Suppose we need a crystal with a minimum direct gap of 2.09 eV, within 0.20 eV, and we have 10 crystals that contain nitrogen to choose from. The minimum direct gap is calculated with GLLB-SC in GPAW, one candidate at a time. For these calculations we started from crystal structures that had been relaxed with LDA.

The following table lists the candidates together with their mean atomic mass, which is already known.

| candidate | mean atomic mass (u) |
|---|---|
| AlN (wurtzite) | 20.5 |
| Y2BrNF2 (P-6m2) | 51.6 |
| Ge3N4 (P31c) | 39.1 |
| YSc3In2N6 (C2/m) | 44.8 |
| Si3N4 (P6_3/m) | 20.0 |
| Ge3N4 (P6_3/m) | 39.1 |
| HfSi5N8 (I-4) | 30.8 |
| SrZrN2 (R-3m) | 51.7 |
| SiGeN2O (Cm) | 28.9 |
| ZrSi5N8 (I-4) | 24.6 |

Earlier results for crystals that contain nitrogen show that those with a higher mean atomic mass mostly have a smaller minimum direct gap, and we can use this to guide our choice.

1. A first calculation for Si3N4 gives 7.60 eV.
2. Since the result is too high, the next candidate should have a higher mean atomic mass. SrZrN2, at 51.7 u, gives 2.07 eV.

Since this result falls within the tolerance, we have found the crystal that matches 2.09 eV, after two runs.